**Finding the share of Te replaced by S that gives BiSbTe2Se (single layer) a chosen mean nearest-neighbour distance**

The task is to find the share of Te replaced by S at which BiSbTe2Se (single layer) has a mean nearest-neighbour distance of 2.7666 Å, give or take 0.0060 Å. We use PBEsol in GPAW 26.7.0 and try one setting after another. Only 0, 16.7, 66.7, 83.3 and 100 % are available as settings for the runs, and any answer must be chosen from among them.

A first run at 16.7 % gives us 2.9032 Å.

So far the result is too high. With only one point we do not know which way the setting should move, so a second run at 83.3 % follows, giving 2.7632 Å.

The result lies within the tolerance, which means the search is finished. Reaching 2.7666 Å took two runs.